To see where the volume per atom of Ni4Ir4Si5Ge3 (Pm) comes to 14.01 Å³ within 0.07 Å³, I varied the share of Ni replaced by Pd and calculated each case with PET-OMat-S in UPET. The settings available to me are 0, 25, 50, 75 and 100 %, and nothing in between.

Starting at 75 %, I got a value of 15.02 Å³. That is too high, and from one run I couldn't tell which way to go, so I tried 100 % next. It gave 15.36 Å³. A linear estimate from the two latest runs gives about 1 %. The nearest available setting is 0 %, and there the result was 14.01 Å³. This is close enough to 14.01 Å³, and the search ended with that run.